Question: which of 11 crystals that contain strontium reaches a formation energy of -3.252 eV/atom, within 0.100 eV/atom? Candidates are taken one by one and calculated with PBE in CP2K. From previous calculations, the mean nearest-neighbour distances of the candidates are:

```
candidate     structure  mean nearest-neighbour distance (Å)
BaSr2MgSn2O8      P-3m1                               2.0967
SrSi2         CdI2 type                               2.6792
KSrIn3P4          P-43m                               2.7970
Sr2TaGaO6         Fm-3m                               2.1504
BaSrPt2As2        P-3m1                               2.8179
SrCaTi2O6          Imm2                               2.0284
BaSrTi2O6           R3m                               2.0522
BaSrHfTiO6         Pmm2                               2.1367
SrZrO3           I4/mcm                               2.2186
Sr2HfRuO6          I4/m                               2.1468
Sr2CuO3            Immm                               2.1658
```

For crystals that contain strontium, earlier results suggest that mean nearest-neighbour distance and formation energy rise together: a larger mean nearest-neighbour distance usually means a higher formation energy. This is how the candidates are chosen.

First calculated: BaSrPt2As2, giving -0.970 eV/atom.

Too high, so a smaller mean nearest-neighbour distance is wanted next. SrZrO3, with 2.2186 Å, gives -3.293 eV/atom.

This crystal is the one that was looked for, so the search stops here.